### Required biaxial strain in the (001) plane for a target volume per atom in WP2 (Cmc2_1)

For WP2 (Cmc2_1), which biaxial strain in the (001) plane gives a volume per atom of 14.9 Å³ within 0.1 Å³? Calculations with HSE06 in the unnamed code answer this. We can run at -2, -1, 0, +1 and +2 % and at no other setting.

The first run is at 0 %. It gives 14.5 Å³.

The value so far is too low. Since stretching a crystal usually gives it more volume, the next setting is +2 %. It gives 14.9 Å³. Result accepted: +2 %, with 14.9 Å³. Total: two runs.